Among 11 crystals of space group Amm2 that contain sulfur, one is sought with a density of 5.66 g/cm³, within 0.10 g/cm³. Since each density must be calculated with LDA in SIESTA, the candidates are taken one by one. The candidates and their known mean atomic mass are as follows.

```
candidate,mean atomic mass (u)
Zn2Cd2TeSeS2,78.28
Sn2SeS,87.11
Cd2SeS,83.96
Li2Nb3TeS6,51.05
Ge2SeS,64.07
Zn4Te2SeS,78.47
TaCuS3,68.14
CdPb5Se2S4,119.55
NaTaS3,60.02
Cd2Hg2TeSeS2,112.09
Pb2SeS,131.36
```

Earlier results for crystals of space group Amm2 that contain sulfur show that those with a higher mean atomic mass mostly have a higher density. This guides the choice of the next candidate. The first candidate is NaTaS3, and its density comes out as 4.70 g/cm³. Since the value lies below the target, Zn4Te2SeS follows, with its higher mean atomic mass of 78.47 u. It yields 5.61 g/cm³. The result falls within the tolerance, and the search among the crystals stops here after two runs.